**Choosing the biaxial strain in the (0001) plane for a target density in Co5Cu (P-6m2)**

For Co5Cu (P-6m2), we search for the biaxial strain in the (0001) plane that gives a density of 8.840 g/cm³, with a tolerance of 0.030 g/cm³. The calculations use MEAM in LAMMPS. Runs can only be done at the following settings: -3, -1.5, 0, +1.5 and +3 %.

The first setting is −1.5 %, which gives 8.990 g/cm³.

The result so far is too high. Since stretching a crystal usually lowers its density, the next run uses +1.5 %, which gives 8.685 g/cm³.

The linear estimate from the last two runs is about 0.0 %. At 0 %, the nearest available setting, we get 8.834 g/cm³.

That is close enough to 8.840 g/cm³, and the search ends after three runs.